Determination of the pressure that gives WMo3Se2S6 (Cm) the required band gap

The pressure is varied until the band gap of WMo3Se2S6 (Cm) equals 0.691 eV to within 0.020 eV. Each run is a calculation with r2SCAN+D3(BJ) in VASP. The set of admissible settings is restricted to 0, 2, 4 and 6 GPa.

Starting at 2 GPa, the value obtained is 0.795 eV.

This is too high. Since a single run does not show in which direction to move, a second run is made at 4 GPa, giving 0.701 eV.

This value agrees with the target of 0.691 eV within the tolerance, so no further run is required.